Target: a volume per atom of 20.15 Å³, within 0.70 Å³, among 13 crystals that contain indium. Each candidate is calculated separately with WC in SIESTA 5.4.2. Known mean atomic mass of the candidates:

| candidate | mean atomic mass (u) |
|---|---|
| In4SbAs3 (P-43m) | 100.7 |
| Al2Ga3InAs5N (Cm) | 63.9 |
| Ga5InSb3As3 (P3m1) | 87.8 |
| In2NiAg2Au (P3m1) | 116.8 |
| Sc2AlInO6 (R3) | 32.8 |
| In5As3P2 (Imm2) | 86.1 |
| InP (I4/mcm) | 72.9 |
| AlIn3As4 (R3m) | 83.9 |
| GaInAs2 (R3m) | 83.6 |
| AlInCu2O4 (P-3m1) | 41.6 |
| In8Sb6AsP (Imm2) | 109.7 |
| ScGa2InS6 (R3) | 49.2 |
| GaIn3Te2Se2 (F222) | 103.4 |

The selection uses a trend seen in earlier results for crystals that contain indium: a higher mean atomic mass mostly comes with a larger volume per atom.

Run 1: In8Sb6AsP, volume per atom 33.12 Å³. This is too high, so a crystal with a lower mean atomic mass is next: Al2Ga3InAs5N, with a mean atomic mass of 63.9 u. It gives 21.70 Å³. Linear estimate from the last two points: target at a mean atomic mass of about 57.7 u. Closest remaining candidate: ScGa2InS6, at 49.2 u. Result: 19.93 Å³. This crystal satisfies the tolerance for the target value 20.15 Å³, which ends the search after three runs.